### Screening crystals that contain platinum for a specified density of states near the Fermi level

The aim here is to identify, among 11 crystals that contain platinum, a crystal whose density of states near the Fermi level equals 0.25 states/eV per atom within 0.04 states/eV per atom. Candidates are calculated one after another with PBEsol in VASP.

The volume per atom of each candidate is known from earlier calculations and is listed below.

| candidate | volume per atom (Å³) |
|---|---|
| Mn2FeNi4Pt (Pmm2) | 11.4 |
| AgPt (WC type) | 15.6 |
| CoNiPtW (Pmmm) | 12.7 |
| TaPt2Te2Se4 (C2/m) | 23.5 |
| NiPt2Ru (Heusler) | 13.9 |
| Fe2Ni5Pt (Cmmm) | 11.3 |
| PdPt3Si2Ge2 (Pm) | 15.5 |
| Mg2PtSi (P6_3/mmc) | 16.7 |
| ZnAgPt6 (P4/mmm) | 14.9 |
| PtW3 (Pm-3n) | 15.5 |
| Co5PtSi3 (Amm2) | 11.6 |

The choice is guided by a trend in earlier results for crystals that contain platinum: those with a larger volume per atom mostly show a lower density of states near the Fermi level.

Co5PtSi3 is calculated first and gives 0.97 states/eV per atom. To lower the result, the search moves to a larger volume per atom, selecting Mg2PtSi (16.7 Å³). The value obtained is 0.24 states/eV per atom. This crystal is therefore the one sought, and the search ends.